**Target Young's modulus within crystals of space group Pm-3m that contain nitrogen**

The task is to find, among 14 crystals of space group Pm-3m that contain nitrogen, one whose Young's modulus is 350.15 GPa within 10.00 GPa. Calculations use PET-OMAD-S in UPET 0.3.1, one crystal at a time.

The table lists the formation energy of every candidate, taken from earlier calculations.

```
candidate  formation energy (eV/atom)
Ti4C3N                          −1.23
Ti3InN4                         −1.20
ZrHf3N4                         −1.95
LuTi3N4                         −1.78
Zr4C3N                          −1.25
Sc3TiN4                         −2.05
HfNb3CN3                        −1.25
YIn3N4                          −0.33
Hf4C3N                          −1.31
Zr4CN3                          −1.75
TiGa3N4                         −0.51
Zr4PN3                          −1.55
Zn3GaN                           0.33
Ca3TlN                          −0.73
```

Earlier results show a pattern for crystals of space group Pm-3m that contain nitrogen. Those with a higher formation energy mostly have a lower Young's modulus, which guides the next pick. The search starts with Ti4C3N, which gives 414.14 GPa. Above the target. A higher formation energy is tried with Ca3TlN (−0.73 eV/atom), which gives 75.49 GPa. Joining the last two results by a straight line points to a formation energy of about −1.14 eV/atom. Among the rest, Ti3InN4, at −1.20 eV/atom, is closest. Its result is 347.20 GPa. This is the crystal the search was for, and no further candidate is checked.